The task is to find the pressure giving LaAgO3 (cubic perovskite) a lattice parameter a of 3.935 Å, to within 0.005 Å. Runs are done with PBEsol in VASP. At present, runs can be done only at 0, 5, 10 and 15 GPa.

The first result, at 0 GPa, is 4.032 Å. So far the result is too high, and pressure usually shortens the lattice parameters. The search therefore moves to 5 GPa, giving 3.995 Å.

The last two runs, joined by a straight line, point to about 13.1 GPa. The nearest setting available is 15 GPa, which gives 3.933 Å. This is within tolerance of the target, so the search ends.